A crystal with a given electron affinity among films with (11-20) faces

The aim is to find, among 12 films with (11-20) faces, one with an electron affinity of 4.485 eV ± 0.070 eV. Candidates are calculated one by one with RPBE in SIESTA 5.4.2. All structures had first been relaxed using PBE.

The following table gives the band gap of every candidate. The values come from earlier calculations.

| candidate | crystal structure | film | band gap (eV) |
|---|---|---|---|
| TiSiC2(11-20) | P6_3mc | 6.4 Å | 0.708 |
| GaAs(11-20) | wurtzite | 12.2 Å | 1.208 |
| Cd5Se4S(11-20) | R3m | 6.5 Å | 1.779 |
| Mg2ZnCdS4(11-20) | P3m1 | 8.1 Å | 2.879 |
| Cd2HgSeS2(11-20) | P3m1 | 6.4 Å | 1.649 |
| Ga2O3(11-20) | R-3 | 10.2 Å | 2.085 |
| Ga2AsP(11-20) | R3m | 4.0 Å | 1.956 |
| AlB2P3(11-20) | P3m1 | 8.5 Å | 0.514 |
| YAlO3(11-20) | R-3c | 8.0 Å | 3.972 |
| MgZn4Te5(11-20) | R3m | 4.4 Å | 2.837 |
| AlGaPN(11-20) | P3m1 | 7.1 Å | 1.202 |
| ZnSiN2(11-20) | P3m1 | 4.6 Å | 1.190 |

Earlier results for films with (11-20) faces show that those with a larger band gap mostly have a smaller electron affinity. This guides the choice.

1. TiSiC2(11-20) is calculated first. The electron affinity is 3.031 eV.
2. To bring the value up, a crystal with a smaller band gap is chosen. This is AlB2P3(11-20) (0.514 eV), which gives 4.458 eV.

This is the crystal sought. The search ends after two runs.